In this example we search 12 crystals of space group Fmm2 for an effective electron mass of 0.723 mₑ, allowing 0.030 mₑ, and we calculate the effective electron mass of one candidate at a time with r2SCAN in VASP.

Before starting, we list the band gap of each candidate, which is known from earlier calculations.

\begin{tabular}{lr}
\hline
candidate & band gap (eV) \\
\hline
Tl4Se3S & 0.5 \\
Mg2Pb2Te3Se & 1.0 \\
Cs2AgAuBr5Cl & 0.6 \\
ZrSi3O8 & 5.4 \\
Sc4AlGaIn2N8 & 1.8 \\
Mg2Ge2SeC2S & 0.8 \\
Cs2PtI3F3 & 0.7 \\
Al2Ga5InSb2P6 & 1.0 \\
LuYCl3F3 & 5.0 \\
Si3CO8 & 6.0 \\
HfSi2SnO8 & 4.1 \\
In2CdSnAs2P2 & 0.4 \\
\hline
\end{tabular}

Our choice is guided by earlier results for crystals of space group Fmm2, in which a larger band gap mostly went along with a larger effective electron mass. The first candidate is In2CdSnAs2P2, and the calculation gives an effective electron mass of 0.035 mₑ. As the last result is too low, we pick LuYCl3F3, whose band gap of 5.0 eV is larger, and find 0.818 mₑ. A straight line through the last two results puts the target at a band gap of about 4.4 eV. Of the crystals left, HfSi2SnO8 comes nearest, with 4.1 eV, and it gives 0.989 mₑ. Contrary to the rule of thumb, HfSi2SnO8 took us further from the target, which shows that the band gap does not decide everything. The search goes on. Since the result is too high, Sc4AlGaIn2N8 comes next. Its band gap of 1.8 eV is smaller. The calculation gives 0.733 mₑ. This crystal thus meets the target of 0.723 mₑ within the tolerance, and the search is complete after four runs.